Target: a minimum direct gap of 4.692 eV for Ta2O5 (C2/c), with a tolerance of 0.008 eV. We vary the strain along [100] under uniaxial stress and calculate each case with HSE06 in VASP 6.6.1. The available runs are at 0, +0.75, +1.5 and +2.25 % only.

We start at 0 % and get 4.854 eV. The first run used an end of the available range and gave a value above the target. Only settings on one side remain, so +1.5 % is run next. It gives 4.744 eV. A straight line through the last two runs reaches the target at about +2.21 %. The nearest available setting is +2.25 %, and it gives 4.690 eV. The result matches 4.692 eV within the tolerance, which ends the search after three runs.